The task is to find the strain along [001] under uniaxial stress at which CuWO4 (P-1) has a volume per atom of 11.18 Å³, to within 0.01 Å³. Each run uses PET-OMAD-S in UPET 0.3.1. Runs can only be done at 0, +1, +2 and +3 %. Nothing in between is available.

The search begins at 0 %, with a result of 11.02 Å³.

So far the result is too low. It is known that stretching a crystal usually gives it more volume. This points to +2 % as the next setting, and it gives 11.18 Å³.

This meets the tolerance, which ends the search after two runs.